## Target minimum direct gap of ZnPb2F6 (I4/mmm): determination of the required pressure

For ZnPb2F6 (I4/mmm), the pressure giving a minimum direct gap of 4.158 eV within 0.020 eV is located with rVV10 calculations in the unnamed plane-wave code. The settings available for runs are limited to 0, 2.5, 5 and 7.5 GPa.

At 0 GPa, a value of 4.029 eV is obtained. The opening run at the outermost setting gave too low a value. The search was accordingly continued on the only side left, with 5 GPa, for which 4.214 eV was obtained. A linear estimate from the last two runs puts the target near 3.5 GPa. At 2.5 GPa, the closest setting available, 4.125 eV is obtained. No setting meets the target. The target of 4.158 eV lies between the results for the neighbouring settings 2.5 GPa and 5 GPa, but neither result is within the tolerance. The closest is 2.5 GPa, with 4.125 eV. A straight-line interpolation between the two reaches the target at about 3.4 GPa.

The runs are summarised in the following table, in order of execution.

```
pressure (GPa)  minimum direct gap (eV)
0                                 4.029
5                                 4.214
2.5                               4.125
```